## Determination of the pressure that gives Ba2TaSbO6 (Fm-3m) the required minimum direct gap

The pressure is varied until the minimum direct gap of Ba2TaSbO6 (Fm-3m) equals 1.49 eV to within 0.02 eV. Each run is a calculation with PBEsol in ABINIT 10.8.3. The crystal structures used in these calculations had previously been relaxed with LDA. Runs can be carried out at 0, 2.5, 5 and 10 GPa only.

The first run, at 0 GPa, gives 1.60 eV. With the first run placed at the limit of the range and its value above the target, the choice of direction is fixed. The workflow proceeds to 2.5 GPa, for which the result is 1.50 eV. This value agrees with the target of 1.49 eV within the tolerance, so no further run is required.